Which share of C replaced by Ge brings the volume per atom of SiC (zinc blende) to 19.15 Å³ within 0.70 Å³? Runs with HSE12s in the unnamed plane-wave code answer this. We can only run the calculations at 0, 25, 50, 75 and 100 %.

The first run, at 0 %, gives 10.20 Å³. After a first run at the end of the range that came out too low, only one direction is left. 25 % gives 12.53 Å³.

The linear estimate is about 96 %. We use 100 %, the nearest setting, and obtain 21.33 Å³. A straight line through the last two runs reaches the target near 81 %. The closest available setting is 75 %, which gives 17.93 Å³. The search ends without a match. The target of 19.15 Å³ falls between the results for 75 % and 100 %, but both miss the tolerance. 75 % comes closest, at 17.93 Å³. Linear interpolation gives about 84 % for the target.